Which crystal to pick among crystals that contain lithium for a target density

Which of 9 crystals that contain lithium has a density of 6.64 g/cm³, within 0.20 g/cm³? The density was calculated with PBE in the unnamed code, one candidate at a time.

For each candidate the mean atomic mass is already known. It is listed here.

```
candidate            mean atomic mass (u)
LiBBr4 (P-6m2)                         56
LiCo3Pt (Pm-3m)                        76
LiGeN (Immm)                           31
LiPd2N3 (P4/mmm)                       44
Li3ZrN (P6/mmm)                        25
Li2Sn (P6/mmm)                         44
LiCl (rock salt)                       21
LiMo2 (cubic Laves)                    66
Li3ZrN2 (R-3m)                         23
```

Earlier results for crystals that contain lithium show that those with a higher mean atomic mass mostly have a higher density. This guides the choice of the next candidate. First in line is LiPd2N3. Its density is 6.22 g/cm³. Too low, so we looked for a higher mean atomic mass. The choice is LiBBr4, whose mean atomic mass is 56 u, and the result is 2.63 g/cm³. The result for LiBBr4 moved away from the target, against the rule of thumb, so the mean atomic mass is not all that matters. The search continues. Since the value is too low, the next candidate should have a higher mean atomic mass. That is LiCo3Pt, at 76 u, and it yields 6.62 g/cm³. This crystal is the one we were looking for, so the search stops here.